Calculations with PBEsol in VASP 6.6.1 are used to find a suitable biaxial strain in the (0001) plane for AlSb (wurtzite). The target is a maximum zone-centre phonon frequency without LO shift of 321 cm⁻¹. The tolerance is 1 cm⁻¹. Runs are possible only at the following settings: -4.5, -3, -1.5 and 0 %.

A first calculation is made at 0 %. It returns 319 cm⁻¹.

The first run used the setting at one end of the range, and its value is too low. Only settings on one side of it remain. The next run uses −3 %. It gives 332 cm⁻¹.

The results at −3 % and 0 % bracket the target. The next run therefore uses −1.5 %, which lies between them. It gives 325 cm⁻¹.

The target of 321 cm⁻¹ lies between the results for −1.5 % and 0 %. These two settings are neighbours in the available range. Neither result is within the tolerance. The closest is 0 %, with 319 cm⁻¹. A straight line between the two results reaches the target at about −0.5 %.